# Searching among crystals of three elements for a target effective electron mass

To find which of 8 crystals of three elements reaches an effective electron mass of 0.15 mₑ within 0.02 mₑ, the candidates are calculated one by one with PBE in GPAW. Values of the band gap, known from earlier calculations, are collected below for all candidates.

```
candidate	structure	band gap (eV)
Zn4Te3Se	P3m1	0.620
ZrSO	half-Heusler	1.159
Hf3TiO8	Cmmm	1.677
NaAuCl2	P3m1	0.300
TaGaC2	P6_3mc	0.633
Ge2CO6	C2	3.358
Ca2NF	P-3m1	1.597
Na2TeO4	Fddd	2.409
```

As earlier results for crystals of three elements show, those with a larger band gap tend to have a larger effective electron mass, which serves as a guide in choosing candidates.

1. For ZrSO, the first candidate, the effective electron mass comes out as 0.48 mₑ.
2. Next comes NaAuCl2, chosen for its smaller band gap of 0.300 eV because the last result was too high, and it yields 0.14 mₑ.

This crystal is therefore the one that was sought.